For TiO2 (I4_1/amd), the biaxial strain in the (110) plane giving an in-plane stress of 0.96 GPa (within 0.20 GPa) is determined by a series of RPBE runs in SIESTA. Calculations are available for -1, -0.5, +0.5 and +1 % only.

At -1 %, the first run yields -2.00 GPa. So far the value is too low. -0.5 % is tried next, since more stretching needs more tensile stress. It gives -1.00 GPa. Linear estimation from the last two results gives about +0.48 %. At +0.5 %, the nearest setting available, 1.01 GPa is obtained. This is within the tolerance, and the search is ended.